This section locates the strain along [110] under uniaxial stress at which the calculated mean nearest-neighbour distance of GeSn (I-4m2) equals 2.828 Å, within 0.001 Å. All runs use LDA in SIESTA. No setting other than -1, 0, +1 and +2 % can be sampled.

A first calculation at 0 % returns 2.837 Å.

The value obtained so far is too high. It is known that stretching a crystal usually moves its atoms apart, so the search moves to −1 % and obtains 2.828 Å. The search is complete after two runs, since this value matches the target within the tolerance.